The question considered here is which of 15 crystals of space group P2_1/c reaches a formation energy of -0.42 eV/atom to within 0.10 eV/atom. Calculations in SevenNet 0.13.0 with SevenNet-0 address it, candidate by candidate. The volume per atom of each candidate is known from earlier calculations and is listed in the following table.

| candidate | volume per atom (Å³) |
|---|---|
| Rh2SiGe | 14.770 |
| IrAs2 | 18.054 |
| CdGeN2 | 14.460 |
| TaNO | 10.919 |
| HfTiO4 | 11.694 |
| Al9Co2 | 15.042 |
| ScAl2InO6 | 11.225 |
| Mg3N2O8 | 11.100 |
| Mg3As2O8 | 13.887 |
| GeSnN2 | 16.738 |
| TiO2 | 9.922 |
| MgGeN2 | 12.643 |
| YTaO4 | 12.834 |
| ScTaO4 | 12.021 |
| Rb2BaSrBr6 | 42.265 |

In selecting candidates, use is made of the observation, based on earlier results for crystals of space group P2_1/c, that a larger volume per atom is mostly associated with a higher formation energy.

The search begins with HfTiO4, for which the calculation gives -3.30 eV/atom. The result is below the target, which points to a crystal with a larger volume per atom. For GeSnN2, with a volume per atom of 16.738 Å³, the value obtained is 0.07 eV/atom. Linear estimation from the two latest results indicates a volume per atom of about 16.005 Å³. Of those remaining, Al9Co2 (15.042 Å³) is the nearest, and it gives -0.36 eV/atom. This crystal is therefore the one that was sought, and the search ends after three runs.